## Which of the single layers comes closest to the wanted electron affinity

This search runs through 17 single layers to find an electron affinity of 5.009 eV, allowing 0.100 eV. Calculations with HSE06 in VASP are done for one crystal at a time. The geometries come from an earlier relaxation with PBEsol. Earlier calculations give the band gap for every candidate. The values are as follows.

```
candidate   band gap (eV)
LiBiCl4              3.86
Mo3Se2S4             2.27
Zr2HfSe6             1.10
CuSbBr4              1.92
AlB3N4               5.10
Ge2IBr3              2.85
SbCl3                3.68
Sn3Se2S4             1.78
GeSnSb4Se8           0.69
GeSnBi4S8            1.07
PtSnS4               2.17
MgGeI4               3.17
ZnBiSbTe4            0.76
PtSnSe2S2            1.56
RbF                  6.19
NiI2                 2.29
ZnCl2                6.28
```

The choice is guided by earlier results for single layers. In these, a larger band gap mostly accompanies a smaller electron affinity.

The search starts with Ge2IBr3, which gives 3.736 eV.

To raise the value, a candidate with a smaller band gap is taken: GeSnBi4S8, at 1.07 eV. The result is 5.060 eV.

This crystal fulfils the condition. The search ends after two runs.